At which strain along [100] under uniaxial stress does BiBrO (P4/nmm) have a minimum direct gap of 2.821 eV? Tolerance 0.006 eV. Runs use r2SCAN+D4 in VASP. The available settings are -0.75, 0, +0.75 and +1.5 %. Nothing in between can be run.

Started at 0 %. Result: 2.782 eV. Under the target. A second setting is needed, +0.75 %. Result is 2.745 eV. From a straight line through the last two results: about -0.79 %. Nearest setting, -0.75 %, gives 2.818 eV. This is within the tolerance of the target. The search ends.